Using UPET with PET-OMat-S, we locate the biaxial strain in the (001) plane at which Ba2TiSnO6 (P4/mmm) reaches a mean nearest-neighbour distance of 2.213 Å to within 0.001 Å. The available settings are limited to 0, +1.5, +3 and +4.5 %.

The search begins at 0 %, which gives 2.193 Å. So far the result is too low. From physics, stretching a crystal usually moves its atoms apart. This points to +3 %, and the run gives 2.213 Å. This value is within the tolerance, which ends the search.